**A crystal with the wanted volume per atom among crystals of space group Ama2**

Question: which of 13 crystals of space group Ama2 reaches a volume per atom of 16.6 Å³, to within 0.2 Å³? Candidates are run one after another with PBE+U in VASP. We already have the mean atomic mass for all candidates, as shown here:

| candidate | mean atomic mass (u) |
|---|---|
| Mn2Ag2Ge2O7 | 44.84 |
| EuCdGeSe4 | 93.27 |
| Co2Ag2Ge2O7 | 45.45 |
| SrMnSn2O7 | 44.72 |
| BaMnSe2O7 | 42.02 |
| KMnAgO2 | 46.78 |
| Fe2Ag2Si2O7 | 38.12 |
| V3NiO4F4 | 29.29 |
| Cr2PbO4 | 53.60 |
| CrNi2BiO6 | 47.44 |
| Mn2PbSb3O8 | 57.88 |
| VMnO2F2 | 29.31 |
| CrIn2Fe3O9 | 39.54 |

Since earlier results for crystals of space group Ama2 show a higher mean atomic mass mostly going with a larger volume per atom, the search follows that pattern when choosing candidates.

The first candidate is CrIn2Fe3O9, with a volume per atom of 11.8 Å³.

The result is below the target, so the next candidate should have a higher mean atomic mass. Mn2PbSb3O8, with 57.88 u, comes out at 16.9 Å³.

From the last two results, a straight line suggests a mean atomic mass of roughly 56.80 u. We try Cr2PbO4 (53.60 u), the nearest remaining, and get 16.7 Å³.

This is the crystal the search was after, found after three runs.